### Matching a required longitudinal speed of sound within a set of crystals that contain gallium

Using MACE-MPA-0 in MACE, the longitudinal speed of sound is calculated for one candidate after another, in order to find which of 10 crystals that contain gallium reaches 5.752 km/s within 0.100 km/s.

For each candidate, the already known mean atomic mass is listed below.

| candidate | mean atomic mass (u) |
|---|---|
| Ga5SbAs2N2 (P1) | 65 |
| RbGaTe2 (P6_3/mmc) | 103 |
| GaIn4Sb5 (I-4m2) | 114 |
| Nb2AlGa5 (Cmmm) | 70 |
| Ga4InP5 (R3m) | 55 |
| GaInSbAs (Pmm2) | 95 |
| Al2Ga4As5P (P3m1) | 62 |
| Ga2In2AsP3 (Cmm2) | 67 |
| AlGa2In3Sb6 (P31m) | 103 |
| GaFe3C (Pm-3m) | 50 |

The choice is guided by earlier results for crystals that contain gallium: where the mean atomic mass is higher, the longitudinal speed of sound mostly takes a smaller value.

The search begins with GaIn4Sb5. Its longitudinal speed of sound is calculated to be 3.513 km/s. To raise the result, the search moves to a lower mean atomic mass: Ga2In2AsP3, with 67 u, gives 4.978 km/s. Since the value is too low, a candidate with a lower mean atomic mass is chosen, namely GaFe3C (50 u). The calculation gives 6.881 km/s. A straight line through the last two results puts the target at a mean atomic mass of about 60 u. Of the crystals left, Al2Ga4As5P comes nearest, with 62 u. It gives 5.295 km/s. The last two results, joined by a straight line, point to a mean atomic mass of about 59 u. The nearest candidate left is Ga4InP5 (55 u), which gives 5.563 km/s. The search therefore ends without a match. On the evidence of the results so far and the rule that guided the search, the wanted crystal should have a mean atomic mass between 50 u and 55 u, yet none of the untried candidates falls within that interval. The closest value obtained was that of Ga4InP5, at 5.563 km/s.